# Screening crystals of four elements for a specified volume per atom

Among 10 crystals of four elements, a volume per atom of 28.650 Å³, within 0.800 Å³, is sought. Each candidate is calculated in turn with PBE in the unnamed plane-wave code. The following table gives the known mean atomic mass of each candidate.

```
candidate,mean atomic mass (u)
SrCaHgSn (I-4m2),111.75
Li2TaPO6 (R3),32.18
SrLaPd4Ge4 (P4/mmm),94.27
Cs9K3In2As6 (Pm),99.63
GaInFeO4 (R3m),43.48
MnFeNi5Pt (Pmm2),74.92
ZnCdIN (R3m),79.67
TaAlSn2O6 (P4/mmm),54.13
SrLi2Ta2Te7 (I4/mmm),113.05
Hf3TiCN3 (R3m),79.67
```

Within crystals of four elements, earlier results show mean atomic mass and volume per atom mostly rising together, a higher mean atomic mass with a larger volume per atom. This guides the search.

TaAlSn2O6 is calculated first and gives 12.328 Å³. The value lies below the target, so SrLaPd4Ge4 is chosen for its higher mean atomic mass, 94.27 u. It yields 20.120 Å³. The result lies below the target, so SrLi2Ta2Te7 is tried next, as its mean atomic mass is higher (113.05 u). It gives 29.101 Å³. This is within the tolerance, and the search stops at this crystal after three runs.